Among 15 crystals of two elements I want to find one with a minimum direct gap of 5.58 eV, within 0.20 eV. The minimum direct gap is computed with BLYP in VASP 6.6.1 for one candidate after another. Before these calculations, the structures had been relaxed with another method, namely PBE.

For every candidate the mean atomic mass is known in advance, as the following table shows.

| candidate | mean atomic mass (u) |
|---|---|
| ZnO (rock salt) | 41 |
| CO2 (P4_12_12) | 15 |
| SiGe (Cm) | 50 |
| Sn3N4 (P31c) | 59 |
| Ga2Se3 (Cc) | 75 |
| Si2Ge (C2/c) | 43 |
| GeO2 (I-4m2) | 35 |
| Si3Ge (Imm2) | 39 |
| Al2Te3 (R3) | 87 |
| CrSi2 (P6_222) | 36 |
| SiO2 (P4_12_12) | 20 |
| FeSi (P2_13) | 42 |
| Si3N4 (Fd-3m) | 20 |
| CuCl (wurtzite) | 49 |
| Si3N4 (I-43d) | 20 |

For crystals of two elements, I know from earlier results that the minimum direct gap mostly falls as the mean atomic mass rises. Where I need a smaller minimum direct gap, I pick a candidate whose mean atomic mass is higher.

I start with SiGe, whose minimum direct gap comes out at 1.08 eV. Since the value lies below the target, I choose a crystal with a lower mean atomic mass. This is CO2 (15 u), which gives 6.82 eV. Too high, then. I move to SiO2, whose mean atomic mass is higher at 20 u, and get 5.53 eV. That meets the target 5.58 eV within the tolerance, so the search ends with this crystal.